Which of 12 crystals of four elements has an effective electron mass of 1.623 mₑ, within 0.060 mₑ? The effective electron mass is calculated with rVV10 in the unnamed plane-wave code, one candidate at a time. The band gap of every candidate is known from previous calculations and is tabulated as follows.

| candidate | structure | band gap (eV) |
|---|---|---|
| La2MnCdO6 | R-3 | 1.887 |
| GeSnBi4Te8 | P-1 | 0.411 |
| AlGa4InN6 | Cmm2 | 0.658 |
| ScBiSb2Te6 | Cm | 0.565 |
| Al2Bi2Te3S3 | Pm | 0.408 |
| InB2PN2 | Cm | 0.462 |
| SiGeSn2O8 | Immm | 0.929 |
| H2C5S2N2 | P2_1/c | 1.501 |
| GeBi2Sb2S7 | P3m1 | 0.465 |
| SnPbSeS | Pmn2_1 | 0.380 |
| Ba3HfTi2O9 | Cmm2 | 2.186 |
| ZnCdC2N4 | P-3m1 | 2.072 |

Earlier results for crystals of four elements show that those with a larger band gap mostly have a larger effective electron mass. This guides the choice of candidates.

The calculation for Al2Bi2Te3S3, the first candidate, gives an effective electron mass of 0.222 mₑ.

The value lies below the target. The next candidate has a larger band gap: La2MnCdO6, at 1.887 eV, which gives 1.600 mₑ.

This lies within the tolerance of the target, and the crystal is the one looked for. The search ends after two runs.